Using TPSS in Quantum ESPRESSO, we look for the biaxial strain in the (0001) plane that brings the minimum direct gap of BN (P6_3/mmc) to 3.449 eV, within 0.020 eV. Before these calculations, all structures had been relaxed using rev-vdW-DF2. The set of possible runs is fixed: -1.5, 0, +1.5 and +3 %.

We start at 0 %, which gives 3.702 eV.
That is too high, and a single run does not show which way to go, so a second run is made at +1.5 %. It gives 3.579 eV.
Drawing a straight line through the last two results puts the target at roughly +3.1 %. We therefore run at +3 %, the closest setting available, and get 3.458 eV.
The result lies within the tolerance, which ends the search after three runs.